# Target transverse speed of sound within crystals that contain arsenic

Target: a transverse speed of sound of 3.870 km/s within 0.090 km/s, among 13 crystals that contain arsenic. Each candidate is calculated in turn with LAK in VASP.

The volume per atom of the candidates, from earlier calculations:

| candidate | structure | volume per atom (Å³) |
|---|---|---|
| Mg3As2 | P-3m1 | 21.4 |
| Al4As3P | Pmm2 | 22.8 |
| K2Ca2BiAs | P4mm | 37.5 |
| Al4As3P | P-43m | 22.8 |
| BAs | zinc blende | 14.1 |
| InAs | zinc blende | 30.0 |
| AlInAs2 | P-4m2 | 26.5 |
| Al2InAsP2 | P3m1 | 23.6 |
| Al3As2P | I-4m2 | 22.6 |
| GaAs | zinc blende | 23.9 |
| Al3Sb2As | P3m1 | 28.3 |
| Ca3SbAs | Pmm2 | 37.1 |
| Al4AsP3 | P-43m | 21.4 |

The search is guided by earlier results for crystals that contain arsenic: where the volume per atom is larger, the transverse speed of sound is mostly lower.

1. First candidate: Ca3SbAs, 2.427 km/s.
2. Since the target is undershot, the next candidate is AlInAs2, whose volume per atom is smaller at 26.5 Å³, and it returns 2.873 km/s.
3. Since the result falls short, the next pick has a smaller volume per atom: Al4AsP3 at 21.4 Å³, yielding 4.499 km/s.
4. Linear estimate for volume per atom: about 23.4 Å³. Next Al2InAsP2, the nearest remaining at 23.6 Å³: 3.565 km/s.
5. Below the target, so a smaller volume per atom is tried next. Al3As2P, at 22.6 Å³, gives 3.972 km/s.
6. The result is too high, which points to a larger volume per atom. The next candidate is therefore Al4As3P (Pmm2), with a volume per atom of 22.8 Å³, and it gives 3.889 km/s.

This crystal is the one looked for, and the search ends here.